The task is to bring the volume per atom of Mg2SiGeN4 (Pc) to 10.827 Å³, within 0.030 Å³, by changing the pressure. Each run is a SevenNet-0 calculation in SevenNet. The choice is limited to 0, 2.5, 5 and 10 GPa. A run at a setting in between is not possible.

At 0 GPa, the first run gives 11.444 Å³. The last run gives a value that is too high. The next setting follows from the fact that pressure lowers the volume per atom. It is 2.5 GPa, and it gives 11.272 Å³. By a straight line through the last two runs, the target lies near 9.0 GPa. The nearest setting is 10 GPa. It yields 10.822 Å³. This is close enough to 10.827 Å³. The search ends after three runs.